## Finding the biaxial strain in the (001) plane at which HfTiV2Si8 (Cm) reaches a wanted mean nearest-neighbour distance

We look for the biaxial strain in the (001) plane at which HfTiV2Si8 (Cm) has a mean nearest-neighbour distance of 2.467 Å (to within 0.001 Å), using r2SCAN in the unnamed plane-wave code. Runs can be performed at -0.5, 0, +0.5 and +1 %, but not at any intermediate setting.

A first run at 0 % gives 2.471 Å.

So far the value is too high. We know that stretching a crystal usually moves its atoms apart, so the search continues with −0.5 % and obtains 2.467 Å.

The result falls within the tolerance, and no further runs are needed.